# WO3 (P-42_1m): matching a target volume per atom by adjusting the biaxial strain in the (001) plane

The question here is at which biaxial strain in the (001) plane the volume per atom of WO3 (P-42_1m) reaches 13.754 Å³, within 0.020 Å³. We answer it with PET-OMAD-S calculations in UPET. Runs can be done at -1.5, -0.75, 0, +0.75 and +1.5 %, but not at any setting in between or beyond.

We start at +1.5 % and get 14.078 Å³. The current result is too high. Given that stretching a crystal usually gives it more volume, the setting +0.75 % is the sensible next step, and it yields 14.020 Å³. The direction was right, but the step fell short. Continuing to 0 % gives 13.934 Å³. Drawing a straight line through the last two points puts the target near -1.57 %, so we run at -1.5 %, the closest setting available, and get 13.764 Å³. That is close enough to the target of 13.754 Å³, so the search ends after four runs.